### Lattice parameter c of Ta2O5 (Pmmn) as a function of pressure

Here the lattice parameter c of Ta2O5 (Pmmn) should come out at 3.8624 Å, within 0.0030 Å. The unknown is the pressure. We search for it with PBE runs in ABINIT 10.8.3. Calculations can be run at 0, 3, 6 and 12 GPa, and at no other setting.

At 0 GPa, the starting point, the value is 3.8969 Å.

The result so far is too high. Physics gives a guide here: pressure usually shortens the lattice parameters. Following it, we choose 6 GPa and obtain 3.8620 Å.

That lies within the tolerance. The search is complete after two runs.